We want to find, among 9 crystals that contain titanium, one with an elastic constant C44 of 45 GPa give or take 6 GPa. Each candidate is calculated in turn using SevenNet with SevenNet-0. The table below lists the volume per atom of each candidate, taken from earlier calculations.

| candidate | structure | volume per atom (Å³) |
|---|---|---|
| TiZn3 | Cu3Au type | 15.146 |
| TiTaO4 | I-4m2 | 12.620 |
| TiWC2 | P4/mmm | 10.311 |
| LaTiAl2O6 | P-3m1 | 11.556 |
| Ti3CN2 | P-3m1 | 9.799 |
| Ba2HfTiO6 | P4/mmm | 13.976 |
| La2Ti3PdO10 | I-4m2 | 12.637 |
| BaTi2SnO6 | Fm-3m | 12.725 |
| Ti6C5N | P-3m1 | 10.095 |

The search draws on a trend seen in earlier results for crystals that contain titanium: a larger volume per atom mostly comes with a lower elastic constant C44.

The first candidate is Ti3CN2, and its elastic constant C44 comes out at 187 GPa.

Too high, so we pick a candidate with a larger volume per atom. TiZn3 has 15.146 Å³ and gives 22 GPa.

From the last two results, a linear estimate gives a volume per atom of about 14.401 Å³. Ba2HfTiO6, at 13.976 Å³, is the closest remaining candidate, and the calculation gives 99 GPa.

This is where the search stops. Judging by the results and the guiding rule, a matching crystal would have a volume per atom somewhere between 13.976 Å³ and 15.146 Å³. Among the candidates not yet tried, none lies there. The closest result so far is 22 GPa, for TiZn3.